# Searching among crystals that contain phosphorus for a crystal with a set band gap

The task is to find, among 11 crystals that contain phosphorus, one with a band gap of 1.760 eV to within 0.070 eV. I run AM05 in Elk for one candidate after another. The crystal structures used here had been relaxed beforehand with r2SCAN. The candidates and their known mean atomic mass are as follows.

| candidate | structure | mean atomic mass (u) |
|---|---|---|
| GaInP2 | P3m1 | 61.6 |
| WP2 | C2/m | 81.9 |
| GaAlP2 | P3m1 | 39.7 |
| AlP | P4_2/mnm | 29.0 |
| Ag6AsPS6 | R3 | 67.5 |
| AlP | zinc blende | 29.0 |
| AlP | wurtzite | 29.0 |
| NiP | Cmcm | 44.8 |
| TaRe2WP4 | Amm2 | 107.6 |
| TaWMo2P4 | Amm2 | 85.1 |
| In4SbAs2P | R3m | 95.2 |

In earlier results for crystals that contain phosphorus, the band gap mostly went down when the mean atomic mass went up. This guides the search. The search begins with Ag6AsPS6. Its band gap is 1.099 eV. Too low, so I move to a lower mean atomic mass and pick NiP (44.8 u). The result is 0.000 eV. The rule of thumb fails for NiP: its result is further from the target. So the mean atomic mass does not settle it, and I keep searching. To raise the value, AlP (P4_2/mnm) (mean atomic mass 29.0 u, so lower) is tried: 1.731 eV. This crystal meets the target, and I end the search.